The task is to find a crystal with a band gap of 2.13 eV, within 0.10 eV, among 13 crystals that contain oxygen. Each candidate is calculated separately with optB88-vdW in SIESTA 5.4.2. The table below lists the formation energy of each candidate, as known from earlier calculations.

<table>
<tr><th>candidate</th><th>structure</th><th>formation energy (eV/atom)</th></tr>
<tr><td>ZrHf3O8</td><td>C2/m</td><td>-3.846</td></tr>
<tr><td>Na5In3O4</td><td>I4/mmm</td><td>-1.175</td></tr>
<tr><td>ZnIn4CdO8</td><td>F-43m</td><td>-1.692</td></tr>
<tr><td>BeAg4O6</td><td>R-3m</td><td>-0.555</td></tr>
<tr><td>LuYO3</td><td>P3m1</td><td>-3.893</td></tr>
<tr><td>TiNbMo2O8</td><td>Immm</td><td>-2.640</td></tr>
<tr><td>In2NiSnO6</td><td>P-6m2</td><td>-1.448</td></tr>
<tr><td>V2CdO6</td><td>C2/m</td><td>-2.530</td></tr>
<tr><td>Na2TaNbO6</td><td>P4/mmm</td><td>-2.960</td></tr>
<tr><td>RhO2</td><td>rutile</td><td>-1.085</td></tr>
<tr><td>BaSrZn2S2O2</td><td>Amm2</td><td>-2.110</td></tr>
<tr><td>CaO</td><td>rock salt</td><td>-3.454</td></tr>
<tr><td>PbO</td><td>wurtzite</td><td>-1.137</td></tr>
</table>

Among crystals that contain oxygen, a higher formation energy has in earlier results mostly gone together with a smaller band gap. The search draws on this tendency. We begin with LuYO3, which gives 4.19 eV. Too high a result points to a crystal with a higher formation energy. The choice is V2CdO6, with -2.530 eV/atom. It yields 2.13 eV. This value is close enough to the target of 2.13 eV. The search among the crystals ends here.